The goal was to find, among 8 crystals that contain niobium, a crystal with a density of states near the Fermi level of 0.287 states/eV per atom, give or take 0.010 states/eV per atom. Candidates were calculated one by one with r2SCAN in the unnamed plane-wave code.

For each candidate, the mean atomic mass was known beforehand:

```
candidate    structure  mean atomic mass (u)
NbAl3Ni2        P4/mmm                  48.5
Ti2NbSi4Ge2       C222                  49.6
Nb5WMo4         P4/mmm                 103.2
Nb3Al2Mo3          R32                  77.6
Zr2NbN3          P-3m1                  52.9
ScNbInC         P6_3mc                  66.2
NbGa2           P6_222                  77.5
BaNaNb2O6       P4/mmm                  44.2
```

Among crystals that contain niobium, a higher mean atomic mass had mostly gone together with a higher density of states near the Fermi level in earlier results. The search made use of this. First came Nb5WMo4, and its density of states near the Fermi level turned out to be 0.631 states/eV per atom. With the result too high, the next pick was NbGa2, whose mean atomic mass was lower at 77.5 u. It gave 0.608 states/eV per atom. Since the value was above the target, Ti2NbSi4Ge2 was tried next, with a lower mean atomic mass of 49.6 u. The result was 0.293 states/eV per atom. That was close enough to 0.287 states/eV per atom, so this crystal was the one the search had been looking for. It took three runs.